**Which value of the pressure gives GeSe2 (I-42d) the required effective hole mass**

We want the pressure that brings the effective hole mass of GeSe2 (I-42d) to 0.36 mₑ, with a tolerance of 0.01 mₑ. To find it, we run calculations with r2SCAN in the unnamed code at several settings. The available settings are limited to 0, 2, 4, 6 and 8 GPa.

As a starting point we take 0 GPa, which gives 0.50 mₑ.

We began at one end of the range and got a value above the target. The search can only continue in one direction now. Trying 4 GPa gives 0.36 mₑ.

This meets the target of 0.36 mₑ within the tolerance, which took two runs in all.